Crystals that contain oxygen: finding a match for a target effective electron mass

The question is which of 11 crystals that contain oxygen reaches an effective electron mass of 0.52 mₑ, give or take 0.01 mₑ. Each candidate gets its own PBE+D3(BJ) calculation in CP2K.

Here is the minimum direct gap of each candidate, from earlier calculations:

```
candidate	minimum direct gap (eV)
LiSbO2 (R-3m)	1.100
LaAlO3 (cubic perovskite)	3.485
AlAsO4 (P3_221)	3.905
Na3SbO4 (I-43m)	2.413
BaSrMgTeO6 (F-43m)	1.593
ZnSiO3 (Cm)	1.015
AlGaO3 (R3m)	1.864
LiIO4 (I4_1/a)	1.115
AlInCdO4 (R3m)	1.101
KLi7O4 (P-43m)	4.263
AuBiH4O4 (P2/m)	2.661
```

Earlier results for crystals that contain oxygen show that those with a larger minimum direct gap mostly have a larger effective electron mass. We can use that to guide the choice.

The first candidate is AlGaO3, which gives 0.29 mₑ.

Too low. Next is AlAsO4, whose minimum direct gap is larger at 3.905 eV, and it gives 0.53 mₑ.

So the search stops here: this crystal is the one, found after two runs.